The question was at which biaxial strain in the (0001) plane the density of PbI2 (CdI2 type) reaches 6.249 g/cm³, within 0.007 g/cm³. It was answered by calculations with PBE+D3(BJ) in VASP 6.6.1. No runs can be made at settings other than -2.25, -1.5, -0.75 and 0 %.

A value of 6.146 g/cm³ was obtained from the first run, at -0.75 %. The run so far gave a value that is too low, and stretching a crystal usually lowers its density. This points towards -2.25 %, which was run next and gave 6.246 g/cm³. The tolerance is met by this value, so the search was concluded.